This section searches 9 crystals of space group P-4m2 that contain sulfur for a refractive index of 2.25, with a tolerance of 0.02. We compute the refractive index of one candidate after another with PBEsol in VASP 6.6.1.

The starting point is the minimum direct gap of each candidate, which earlier calculations supply as follows.

<table>
<tr><th>candidate</th><th>minimum direct gap (eV)</th></tr>
<tr><td>Mg3HgS4</td><td>1.8</td></tr>
<tr><td>Mg2SeS</td><td>2.7</td></tr>
<tr><td>Be2SeS</td><td>2.5</td></tr>
<tr><td>CsKMgS2</td><td>2.3</td></tr>
<tr><td>ZnBeS2</td><td>3.1</td></tr>
<tr><td>MgZnS2</td><td>2.6</td></tr>
<tr><td>CdZnS2</td><td>1.4</td></tr>
<tr><td>ZnPbS2</td><td>1.5</td></tr>
<tr><td>Zn2SeS</td><td>1.5</td></tr>
</table>

The choice of the next candidate follows a trend seen in earlier results for crystals of space group P-4m2 that contain sulfur: a larger minimum direct gap mostly comes with a lower refractive index. For Be2SeS, our first candidate, the calculation yields 2.40. The value lies above the target. We therefore choose Mg2SeS, with a larger minimum direct gap of 2.7 eV, and obtain 2.11. The last two results, joined by a straight line, point to a minimum direct gap of about 2.6 eV. Of the candidates left, MgZnS2 (2.6 eV) comes closest, and its calculation returns 2.24. This crystal matches the target 2.25 and ends the search after three runs.